### On the strain along [001] under uniaxial stress required for a prescribed transverse strain of Ca3Pb (Cu3Au type)

The aim is to identify the strain along [001] under uniaxial stress for which Ca3Pb (Cu3Au type) exhibits a transverse strain of 0.189 % within 0.040 %. The calculations employ PBEsol as implemented in the unnamed code. The available runs are restricted to settings of -1.6, -0.8, +0.8 and +1.6 %.

The first run, at +0.8 %, gives −0.186 %. The current value is too low. As a crystal that is stretched in one direction usually shrinks across it, the appropriate next setting is −0.8 %, for which the calculation returned 0.210 %. The result agrees with the target of 0.189 % within the tolerance, which concludes the search.